Which biaxial strain in the (10-10) plane brings the Fermi velocity of TaMoC2 (R-3m) to 6.215 ×10⁵ m/s, within 0.008 ×10⁵ m/s? PBEsol calculations in VASP give the answer. Calculations can be done at 0, +1.2, +2.4 and +3.6 % and at no other settings.

The first run, at +1.2 %, gives 6.177 ×10⁵ m/s. This is below the target. With a single run the direction is unclear, so +2.4 % is tried next: 6.121 ×10⁵ m/s. A straight line through the last two runs reaches the target at about +0.4 %. The nearest available setting, 0 %, gives 6.218 ×10⁵ m/s. This meets the target of 6.215 ×10⁵ m/s within tolerance, and no further runs are needed.